MACE-MPA-0 calculations in MACE 0.3.16 are used to find, among 15 crystals of two elements, one with a density of 6.085 g/cm³. A result within 0.300 g/cm³ counts as a match. Candidates are calculated one by one.

The mean atomic mass of each candidate is already known and listed below.

```
candidate     structure  mean atomic mass (u)
TiGe               Pnma                    60
SiO2               Cmcm                    20
WAs2           P6_3/mmc                   111
SmCd          CsCl type                   131
VPd3         Cu3Au type                    93
Ca2Ge      antifluorite                    51
Rb3As          P6_3/mmc                    83
Be3P2              Ia-3                    18
La2P             I4/mmm                   103
Al2Au      antifluorite                    84
VSn2             P6_222                    96
NbAl12             Im-3                    32
ScTa             P4/mmm                   113
Ni3Te4             C2/m                    98
NbS           NiAs type                    62
```

Within crystals of two elements, the density is mostly higher where the mean atomic mass is higher. Earlier results show this trend. It guides which candidate comes next. The first candidate is Ca2Ge. Its density comes out at 2.777 g/cm³. Below the target. The search turns to VPd3, whose mean atomic mass is 93 u, a higher value. Its result is 10.273 g/cm³. By a straight line through the last two results, the target lies at a mean atomic mass of about 70 u. Among those not yet calculated, NbS is closest, with 62 u. Its result is 6.596 g/cm³. A straight line through the last two results puts the target at a mean atomic mass of about 58 u. Of the candidates left, TiGe comes nearest, with 60 u. It gives 6.241 g/cm³. The crystal meets the target. No further candidates are needed.